**Search over strain along [010] under uniaxial stress for the transverse strain of Co4Ni3Cu (Pmmm)**

Target: transverse strain of 0.520 % for Co4Ni3Cu (Pmmm), within 0.100 %. Setting to vary: strain along [010] under uniaxial stress. Calculations with LDA in the unnamed plane-wave code. The available settings are -3, -1.5, +1.5 and +3 %. Nothing in between can be run.

First run at −3 %: 1.128 %.

So far the value is too high. We know that a crystal that is stretched in one direction usually shrinks across it. That points to +1.5 %, which gives −0.498 %.

By a straight line through the last two points, the target lies at about −1.3 %. The run at −1.5 %, the closest setting available, gives 0.541 %.

That is within the tolerance. We stop here.